Which of 14 films that contain arsenic has an ionisation energy of 5.08 eV, within 0.02 eV? The ionisation energy is calculated with PBEsol in Quantum ESPRESSO, one candidate at a time.

Earlier calculations provide the band gap of each candidate, as listed below.

```
candidate,crystal structure,film,band gap (eV)
Al3Ga2AsP4(11-20),R3m,7.8 Å,1.15
InAs(110),zinc blende,6.5 Å,0.35
Al2Ga3SbAs4(11-20),R3m,4.1 Å,1.55
AuAsTe2(11-20),P3m1,7.0 Å,0.15
GaAs(11-20),wurtzite,4.0 Å,1.73
Al4InAs3P2(11-20),R3m,8.0 Å,1.13
Al2GaIn3As3P3(010),Cm,18.4 Å,1.00
AlTlAsP(11-20),P3m1,6.2 Å,0.76
In2AsN(11-20),P3m1,5.8 Å,0.34
In3As2P(110),–,"13 Å, P at the surface",0.55
AlGa3SbAs3(010),Cm,4.1 Å,1.47
Ga2AsP(100),P-4m2,9.8 Å,0.70
Al5SbAs2P2(010),Imm2,8.1 Å,0.55
Ga3SbAs2(100),C2,6.2 Å,0.20
```

Previous results for films that contain arsenic reveal that the band gap and the ionisation energy tend to rise together, those with a larger band gap mostly having a higher ionisation energy. This helps to narrow the search.

Calculated first, In2AsN(11-20) has an ionisation energy of 4.97 eV. Since the value is too low, the next candidate should have a larger band gap. In3As2P(110), with 0.55 eV, gives 4.98 eV. The last result lies below the target, which points to a crystal with a larger band gap. AlTlAsP(11-20), at 0.76 eV, produces 5.39 eV. Since the value is too high, the next candidate should have a smaller band gap. Ga2AsP(100), with 0.70 eV, gives 5.05 eV. No crystal emerged from this search. According to the results and the rule that steered it, the crystal in question ought to have a band gap of between 0.70 eV and 0.76 eV, but none of the candidates still untried lies there. The nearest value, 5.05 eV, belonged to Ga2AsP(100).